This entry seeks a crystal with a minimum direct gap of 1.54 eV, within 0.06 eV, among 12 crystals of space group Cm. Each candidate is calculated in turn with r2SCAN+D3(BJ), using VASP. The following table gives, for each candidate, the volume per atom as found in earlier calculations.

| candidate | volume per atom (Å³) |
|---|---|
| GaSb3Te2Se4 | 27.956 |
| ZnCdBr2Cl2 | 24.966 |
| Mo2TeSe2S | 20.937 |
| In6Te2Se3S | 31.616 |
| Al6Te2Se3S | 26.887 |
| AlIn7Se8 | 29.034 |
| InBi2SbTe6 | 33.629 |
| Ga6Te2Se3S | 26.352 |
| Mo4SeS7 | 18.187 |
| AlB4P2N3 | 12.596 |
| In5BiTe9 | 32.450 |
| Ga2SeS | 23.245 |

For crystals of space group Cm, earlier calculations indicate that the minimum direct gap is mostly smaller where the volume per atom is larger. The selection of candidates follows this trend.

AlB4P2N3 is taken first. Its minimum direct gap is 1.96 eV. The value lies above the target, so Mo4SeS7, whose volume per atom of 18.187 Å³ is larger, is calculated next, giving 1.54 eV. This crystal meets the target within the tolerance and is the one sought, found after two runs.